Search among crystals of space group I4/mmm for a given density

Target: a density of 7.78 g/cm³, within 0.50 g/cm³, among 12 crystals of space group I4/mmm. Each candidate is calculated in turn with PBEsol in the unnamed plane-wave code.

Listed below is the mean atomic mass of each candidate, known beforehand.

```json
[
  {"candidate": "Si", "mean atomic mass (u)": 28},
  {"candidate": "MnAu2", "mean atomic mass (u)": 150},
  {"candidate": "I", "mean atomic mass (u)": 127},
  {"candidate": "WGe2", "mean atomic mass (u)": 110},
  {"candidate": "LaRu2P2", "mean atomic mass (u)": 81},
  {"candidate": "V", "mean atomic mass (u)": 51},
  {"candidate": "SrCo2Ge2", "mean atomic mass (u)": 70},
  {"candidate": "AlCr2", "mean atomic mass (u)": 44},
  {"candidate": "Os", "mean atomic mass (u)": 190},
  {"candidate": "K", "mean atomic mass (u)": 39},
  {"candidate": "TaSi3", "mean atomic mass (u)": 66},
  {"candidate": "Al3Au", "mean atomic mass (u)": 69}
]
```

The choice was guided by earlier results for crystals of space group I4/mmm: where the mean atomic mass is higher, the density is mostly higher as well.

1. For WGe2, taken first, the density is 12.21 g/cm³.
2. To bring the result down, SrCo2Ge2 is calculated next, with a lower mean atomic mass of 70 u. It gives 6.89 g/cm³.
3. A straight line through the last two results puts the target at a mean atomic mass of about 77 u. Of those left, LaRu2P2 comes nearest (81 u) and gives 7.84 g/cm³.

With this, a crystal matching the target of 7.78 g/cm³ is identified. The search ends here.